The target is a minimum direct gap of 1.771 eV for GeS (single layer), with a tolerance of 0.020 eV. The setting varied is biaxial strain in its plane. Each run is a PBE calculation in CP2K. Calculations can be run at -2, -1, 0, +1 and +2 % and at no other settings.

First run: 1.866 eV at 0 %. The value is above the target. A second run at −1 % is needed to find the direction. It gives 1.763 eV.

The result meets the target within the tolerance. No further runs are needed. The setting for exactly 1.771 eV is about −0.92 %, by interpolation between runs.